## Films that contain nitrogen selected by ionisation energy

Calculations with PW91 in GPAW 26.7.0, carried out for one candidate at a time, are used to find which of 12 films that contain nitrogen has an ionisation energy of 5.71 eV within 0.08 eV. The geometries used here come from an earlier relaxation with PBE.

The table below lists the band gap of each candidate, taken from earlier calculations.

\begin{tabular}{lrrr}
\hline
candidate & crystal structure & film & band gap (eV) \\
\hline
Li4IN(11-20) & R-3m & 5.8 Å & 1.7 \\
MgSiN2(010) & Pna2\_1 & 16.2 Å & 3.0 \\
Al2GaB3P3N3(10-10) & P31m & 9.6 Å & 1.6 \\
AlGaAsN(11-20) & R3m & 5.3 Å & 0.6 \\
Si3N4(0001) & P6\_3/m & 7.3 Å & 1.9 \\
Si15Sb2N18(0001) & – & 7 Å, Sb at the surface & 1.5 \\
Al4InN5(10-10) & – & 14 Å, In at the surface & 0.7 \\
AlN(10-10) & – & 14 Å, Al at the surface & 2.7 \\
GaAlN2(100) & Pca2\_1 & 13.7 Å & 2.1 \\
InN(11-20) & wurtzite & 9.0 Å & 0.4 \\
Ga2PN(11-20) & P3m1 & 7.1 Å & 1.1 \\
Sc2AlN3(001) & I4/mmm & 6.5 Å & 0.8 \\
\hline
\end{tabular}

Earlier calculations on films that contain nitrogen indicate that band gap and ionisation energy mostly rise together: a larger band gap usually accompanies a higher ionisation energy. The candidates are chosen accordingly.

The search begins with AlGaAsN(11-20), whose ionisation energy comes out as 4.87 eV. Since the result is too low, Al2GaB3P3N3(10-10) is chosen next for its larger band gap (1.6 eV). Its calculation yields 5.15 eV. This is too low, so a crystal with a larger band gap is taken next: GaAlN2(100), whose band gap is 2.1 eV. It gives 5.71 eV. The result matches the target of 5.71 eV within the tolerance, so this is the crystal that was looked for.